# Screening crystals of space group P1 for a target shear modulus

Of 13 crystals of space group P1, which reaches a shear modulus of 28.9 GPa (tolerance 3.0 GPa)? Each candidate is calculated in turn with SevenNet-l3i5 in SevenNet. Candidates and their mean nearest-neighbour distance from prior calculations:

| candidate | mean nearest-neighbour distance (Å) |
|---|---|
| Al3GaTeSeS2 | 2.381 |
| Al2Ga4PN5 | 1.961 |
| Mg2Zn4CdSnO8 | 2.028 |
| Ba2AsPBr2 | 2.830 |
| AlGaIn4As4P2 | 2.488 |
| Al3Ga3PN5 | 1.955 |
| La9Pd4Pt2 | 2.995 |
| ScAl5WO12 | 1.897 |
| LuYSiGeO7 | 1.790 |
| Na4Mg2SeS3 | 2.666 |
| Ca4Zr4S7O5 | 2.225 |
| YSc2In2N5 | 2.283 |
| AlAgTeS | 2.455 |

The choice of candidate relies on earlier results for crystals of space group P1, in which a larger mean nearest-neighbour distance mostly came with a lower shear modulus. Run 1: La9Pd4Pt2. Result 5.0 GPa. Being below the target, this result points to a crystal with a smaller mean nearest-neighbour distance. Ba2AsPBr2, whose mean nearest-neighbour distance is 2.830 Å, gives 10.5 GPa. Linear estimate from the last two results: mean nearest-neighbour distance about 2.278 Å. Closest remaining candidate YSc2In2N5 (2.283 Å) gives 88.7 GPa. A straight line through the last two results puts the target at a mean nearest-neighbour distance of about 2.701 Å. Nearest among those left: Na4Mg2SeS3 (2.666 Å), giving 11.8 GPa. A linear estimate through the last two points gives a mean nearest-neighbour distance of about 2.581 Å. Candidate AlGaIn4As4P2 (2.488 Å) is nearest and gives 29.7 GPa. This crystal is the one sought. Search complete.